The task was to set the share of Sn replaced by Si so that GeSn (zinc blende) had a Young's modulus of 81 GPa, within 3 GPa. Calculations with PBE in the unnamed plane-wave code answered it. The answer had to come from runs at 0, 25, 50, 75 and 100 %. Those were the only settings allowed.

First we tried 100 %. That gave 134 GPa. The first run had used the setting at one end of the range. Its result was too high. Only settings on one side were left. The next was 75 %. It gave 113 GPa. The direction was right and the step too short. So we tried 50 %, further on. The value was 95 GPa. We drew a straight line through the last two results. It hit the target near 31 %. We ran the closest setting, 25 %, and got 82 GPa. This lay within the tolerance of the target, so we stopped.